# Choosing the biaxial strain in the (0001) plane that gives Ge3Sn (R3m) a target strain normal to the plane

Using SevenNet 0.13.0 and SevenNet-0, we search for the biaxial strain in the (0001) plane at which Ge3Sn (R3m) reaches a strain normal to the plane of 0.536 % within 0.100 %. Calculations are available only at the following settings: -1, -0.5, +0.5 and +1 %.

A first calculation at -1 % returns 0.950 %. The value so far is too high. Because a crystal that is stretched in a plane usually gets thinner across it, the next setting should lie on the side this indicates, so we try -0.5 %. It gives 0.473 %.

That value lies close enough to the target of 0.536 %, and the search stops after two runs. An interpolated estimate for exactly 0.536 % is about -0.566 %.